This section searches 14 crystals that contain arsenic for a minimum direct gap of 0.512 eV, with a tolerance of 0.070 eV. The minimum direct gap of each candidate is computed in turn with VASP at the rSCAN level. All structures used here had previously been relaxed with r2SCAN.

The table lists the mean atomic mass of the candidates, which is already available.

```
candidate    structure  mean atomic mass (u)
B5SbAs2P2          R3m                  38.8
In2AsP           I-42d                  83.9
AlGa2SbAs2       I-4m2                  73.0
Al3SbAsP          Imm2                  51.4
Al4As3P             Cm                  45.5
Al4GaSb2As3        R3m                  64.6
ZnGeAs2          I-42d                  72.0
In3AsP2          I-4m2                  80.2
GaInAsP            R3m                  72.6
Ga2In2AsP3         R3m                  67.1
Al3Sb2As          Imm2                  66.6
Al2Ga2SbAs3         Pm                  67.5
Li6AsPO8           P23                  17.2
Li7NbAs4          C2/c                  36.8
```

Among crystals that contain arsenic, a higher mean atomic mass has mostly gone together with a smaller minimum direct gap in earlier results, and the choice was made accordingly.

The search begins with Li6AsPO8, which gives 5.347 eV. The result is too high, so a crystal with a higher mean atomic mass is chosen next: In3AsP2, with 80.2 u. It gives 0.650 eV. A straight line through the last two results puts the target at a mean atomic mass of about 82.1 u. Of the candidates left, In2AsP comes nearest, with 83.9 u, and it gives 0.511 eV. The result matches the target of 0.512 eV, so this is the crystal sought. The search took three runs.